Determination of the biaxial strain in the (100) plane that yields a prescribed band gap in Si2GeO6 (C222)

At which biaxial strain in the (100) plane does the band gap of Si2GeO6 (C222) come to 4.27 eV, within 0.04 eV? This is determined below with PBEsol in CP2K 2026.2. Prior to these calculations, the structures were relaxed with r2SCAN. The settings considered here are restricted to 0, +1.2, +2.4 and +3.6 %.

The search is begun at 0 %, where 4.67 eV is found. Since the result at the outermost setting already exceeded the target, only settings on one side were left. The calculation was then repeated with +1.2 %, which gave 4.53 eV. A linear estimate from the last two runs places the target near +3.4 %. The closest setting available is +3.6 %, and it yields 4.14 eV. From a straight line through the two most recent results, the target is expected at about +2.8 %. The run is made at +2.4 %, the nearest available setting, and gives 4.35 eV. Between the neighbouring settings +2.4 % and +3.6 %, the computed values pass the target of 4.27 eV, but neither is within the tolerance. The smallest deviation is found for +2.4 %, at 4.35 eV. Interpolating linearly between the two gives an estimate of about +2.9 % for the target.